Which of 9 crystals of space group C2/m has a Young's modulus of 40.7 GPa, within 10.0 GPa? The Young's modulus is calculated for one candidate at a time with PET-MAD-S 1.6 in UPET 0.3.1. Before choosing, we collect what is already known. Earlier calculations provide the mean nearest-neighbour distance for each candidate:

```
candidate	mean nearest-neighbour distance (Å)
Hg3Os4Si3	2.5244
Na3ClF2	2.3624
Hf5CN4	2.2485
SiGeSn2O8	1.8574
Hg8Te4Se3S	2.9028
YSc2AlN4	2.1856
ScAl2In3N6	2.1445
Pb4Te2SeS	3.0984
Al2CuRh	2.5564
```

Earlier results for crystals of space group C2/m show that those with a larger mean nearest-neighbour distance mostly have a lower Young's modulus. This rule guides the choice of the next candidate.

First, SiGeSn2O8 is calculated. The result is a Young's modulus of 321.9 GPa. To lower the result, we choose a larger mean nearest-neighbour distance. The candidate Hg3Os4Si3 (2.5244 Å) gives 113.2 GPa. Linear estimate from the last two results: mean nearest-neighbour distance about 2.7561 Å. The nearest remaining candidate, Hg8Te4Se3S at 2.9028 Å, gives 43.1 GPa. This crystal meets the target of 40.7 GPa within the tolerance. The search ends here, after three runs.